The question here is which pressure gives ReB2 (P6_3/mmc) a volume per atom of 9.004 Å³, within 0.007 Å³. We calculate the volume per atom with r2SCAN, using GPAW 26.7.0. Our runs are limited to the settings 0, 1.5, 3 and 6 GPa.

We start at 0 GPa and obtain 9.046 Å³. So far the result is too high. We know that pressure lowers the volume per atom. This points to 1.5 GPa, which yields 9.008 Å³. This meets the target of 9.004 Å³ within the tolerance, and the search finishes after two runs.